The task is to pick, from 15 crystals of space group Cm that contain arsenic, a crystal whose density is 8.7 g/cm³, within 0.2 g/cm³. The density is computed with PET-OMAD-S in UPET 0.3.1, one candidate after another. Each candidate's mean atomic mass is known beforehand and shown below.

| candidate | mean atomic mass (u) |
|---|---|
| TaNb3Sb2As2 | 106.6 |
| Ba3Pd6Sb2AsP3 | 97.5 |
| Al4SbAsP2 | 45.8 |
| Al5In3Sb2As2P4 | 62.3 |
| In5AsP2N2 | 73.9 |
| Ga2In2SbAs3 | 89.5 |
| Ga2InSbAsP | 80.3 |
| Al2B3AsN4 | 21.7 |
| Nb3AsP2 | 69.3 |
| Mg6BiAs3 | 58.0 |
| TaNbMo2As8 | 88.8 |
| Al5GaIn2As6N2 | 57.0 |
| Al2GaInSbAs3 | 73.1 |
| Al3Ga3Sb4As2 | 77.2 |
| GaAl3As4 | 56.3 |

For crystals of space group Cm that contain arsenic, earlier results show that those with a higher mean atomic mass mostly have a higher density. That helps decide which candidate to try next. The first candidate is Nb3AsP2, with a density of 7.1 g/cm³. Since the result is too low, I moved to a crystal with a higher mean atomic mass, namely TaNbMo2As8 (88.8 u), which gives 8.6 g/cm³. This crystal matches the target within tolerance, which ends the search.